# Screening crystals of the CdI2 type for a target minimum direct gap

The question was which of 8 crystals of the CdI2 type had a minimum direct gap of 1.87 eV, within 0.04 eV. The minimum direct gap was calculated for one candidate at a time with HSE06 in VASP. All crystals were taken in structures that had already been relaxed with r2SCAN+D3(BJ).

The mean atomic mass was already known for each candidate and is listed below.

```
candidate,mean atomic mass (u)
SnO2,50.24
PtS2,86.40
ZrSe2,83.06
SnSe2,92.22
ZrS2,51.78
HfS2,80.87
HfSe2,112.14
SnS2,60.94
```

In earlier results for crystals of the CdI2 type, those with a higher mean atomic mass tended to have a smaller minimum direct gap. Candidates were chosen with this in mind.

First, SnS2 was taken, giving a minimum direct gap of 2.76 eV. The result was too high, so a crystal with a higher mean atomic mass was taken next: SnSe2, whose mean atomic mass is 92.22 u. It gave 1.86 eV. The search ended here, since this was the crystal that had been sought.